Calculations with PBE in VASP 6.6.1 were used to determine the share of Zr replaced by Ti at which YZr2Hf (Pmm2) attains a lattice parameter a of 3.170 Å, within 0.007 Å. Within this study, runs can be made at 0, 25, 50, 75 and 100 % and at no other setting.

Our initial setting of 25 % gives 3.269 Å. This is too high. Since one run does not show which direction to take, a second run was made at 75 %, giving 3.211 Å.

Because the previous step did not go far enough, the next run was at 100 %. It gives 3.173 Å. The result agrees with the target of 3.170 Å within the tolerance, so the search stopped here.